Which of 14 films that contain manganese has a surface energy of 2.85 J/m², within 0.08 J/m²? The surface energy is calculated with PBEsol in VASP 6.6.1, one candidate at a time. Table of mean nearest-neighbour distances for the candidates, taken from earlier calculations:

```
candidate       crystal structure    film  mean nearest-neighbour distance (Å)
MnCoNi(11-20)                P3m1   3.6 Å                                2.360
NaMnSb(100)                P4/nmm  10.8 Å                                2.790
MnAl2Cu(110)               P4/mmm   4.0 Å                                2.507
MnSb(11-20)             NiAs type   4.0 Å                                2.596
Mn2AlAu(110)                 Pmmm   9.0 Å                                2.639
CsMn2P2(101)               I4/mmm  10.9 Å                                2.472
MnFeCo(100)                  I4mm   5.6 Å                                2.370
MnFe3NiPt(110)               P4mm   3.6 Å                                2.419
MnRh2Ge(110)              Heusler   4.3 Å                                2.542
MnCo2Sb(110)              Heusler   6.3 Å                                2.463
MnNiSb(110)          half-Heusler   4.1 Å                                2.402
CaMnFeAs2(100)              I-4m2   5.7 Å                                2.466
MgMnGe(001)                P4/nmm  12.9 Å                                2.556
VMnB2(010)                   Amm2   9.0 Å                                1.945
```

Earlier results for films that contain manganese show that those with a larger mean nearest-neighbour distance mostly have a lower surface energy. Used this to choose the next candidate.

The first crystal calculated is NaMnSb(100), giving 0.64 J/m². Since the last result is too low, tried MnFeCo(100) (a smaller mean nearest-neighbour distance, 2.370 Å) and got 2.79 J/m². This crystal meets the target of 2.85 J/m². Search ended after two runs.